**The biaxial strain in the (0001) plane at which MoN (P6_3mc) reaches the wanted density**

You wanted to know what biaxial strain in the (0001) plane brings the density of MoN (P6_3mc) to 9.420 g/cm³, give or take 0.009 g/cm³. I ran PET-OMAD-S calculations in UPET to find out. I should mention that I'm limited to -1.5, -1, -0.5 and 0 %, and runs at any other setting aren't possible.

I started at -1.5 %, which gave 9.483 g/cm³. So far the value had come out too high. As stretching a crystal usually lowers its density, the sensible next step was -0.5 %, and that run gave 9.361 g/cm³. A straight line through the last two runs reaches the target at about -0.98 %. The nearest available setting is -1 %, which gave 9.422 g/cm³. That falls within the tolerance, so no further runs were needed.

The table below gathers all of those runs, in the order they were made.

```
strain (%)  density (g/cm³)
-1.5                  9.483
-0.5                  9.361
-1                    9.422
```